**Setting the lattice parameter a of ZrGa3 (I4/mmm) by adjusting the share of Ga replaced by Al**

I search for the share of Ga replaced by Al at which the lattice parameter a of ZrGa3 (I4/mmm) comes to 3.9214 Å, accepting a deviation of 0.0007 Å. Each run is a PBE calculation in VASP 6.6.1. For the calculations, I am limited to 0, 3.7, 6.67 and 16.67 %.

I start at 0 %, which gives 3.9190 Å. I began with the setting at the end of the range. The value there is too low, so the remaining candidates all lie on one side, and I continue with 3.7 %, which gives 3.9210 Å. At 3.7 % I obtain 3.9210 Å, which is close enough to 3.9214 Å. The search took two runs.